Search over biaxial strain in the (001) plane for Nb (bcc). Target Drude plasma energy: 9.49 eV ± 0.01 eV. Method PBEsol, program unnamed. The grid of settings is fixed at -1.5, -0.75, 0, +0.75 and +1.5 %, so every run has to use one of these.

Starting at 0 %: 9.37 eV. Result too low, direction unknown. At -1.5 %: 9.50 eV. This is within tolerance of the target, so the search ends. Interpolated setting for exactly 9.49 eV: about -1.385 %.